**ZnSnO2 (Pm): finding the pressure that gives a chosen band gap**

At what pressure does the band gap of ZnSnO2 (Pm) reach 0.88 eV, within 0.02 eV? Calculations with r2SCAN+D3(BJ) in VASP answer this question. Before these calculations, the structures were relaxed with rev-vdW-DF2. The settings open to calculation are 0, 0.5, 1, 1.5 and 2 GPa.

The search starts at 0.5 GPa, where the value is 0.76 eV. With the value below the target, a probe at 1 GPa follows. It returns 0.67 eV. The last two runs define a straight line. It meets the target at roughly -0.17 GPa, so the next run is at 0 GPa. The value is 0.88 eV. This value is close enough to the target of 0.88 eV. No further run is needed.